**Matching a wanted change in volume per atom within a set of chlorine-doped crystals**

Among 8 chlorine-doped crystals, we look for one whose change in volume per atom is 0.73 %, to within 0.10 %. Each candidate is calculated separately with SevenNet-0, using SevenNet 0.13.0. Before starting, it helps to recall the distance to the site's neighbours of the candidates, known from earlier calculations:

```
candidate	crystal structure	defect	mean distance to neighbours (Å)
ZrHf3C3N	R3m	Cl-doped, cell of 32 atoms	2.5033
ZrSe2	Pca2_1	Cl-doped, cell of 24 atoms	2.8440
LaTa3O9	C2/m	Cl-doped, cell of 26 atoms	2.4367
BaIr2B2	I4/mmm	Cl-doped, cell of 25 atoms	2.9405
MgZn5O6	P3m1	Cl-doped, cell of 36 atoms	2.4380
LaCuSO	P4/nmm	Cl-doped, cell of 32 atoms	3.1628
TaAlO4	C2/m	Cl-doped, cell of 36 atoms	2.4998
Zn2Cd2TeS3	P3m1	Cl-doped, cell of 32 atoms	2.7760
```

For chlorine-doped crystals, earlier results suggest a simple trend: the distance to the site's neighbours and the change in volume per atom tend to move in opposite directions, so a larger distance to the site's neighbours mostly means a smaller change in volume per atom. We let this trend guide the search. We begin with Cl-doped Zn2Cd2TeS3, which gives -1.03 %. We are below the target, and a crystal with a smaller distance to the site's neighbours comes next: Cl-doped TaAlO4, at 2.4998 Å. Its result is 2.76 %. The result is above the target. We therefore choose a candidate with a larger distance to the site's neighbours, namely Cl-doped ZrHf3C3N at 2.5033 Å, and obtain 2.00 %. At this point the search has found no crystal that fits. The wanted distance to the site's neighbours should lie between 2.5033 Å and 2.7760 Å, as the results and the guiding rule indicate, and no candidate left to try lies in that range. Across three runs, the closest value was 2.00 %, for Cl-doped ZrHf3C3N.